We search for the share of Sb replaced by P at which the lattice parameter a of GaSb (zinc blende) reaches 6.025 Å within 0.040 Å, using PBE calculations in ABINIT 10.8.3. The available settings are limited to 0, 25, 50, 75 and 100 %.

The search begins at 75 %, which gives 5.686 Å. The value falls short of the target. To find the direction, we run a second calculation at 25 %, which gives 6.038 Å. The search therefore ends after two runs, since the result falls within the tolerance. Interpolating between the runs, we estimate that exactly 6.025 Å is reached at about 26.8 %.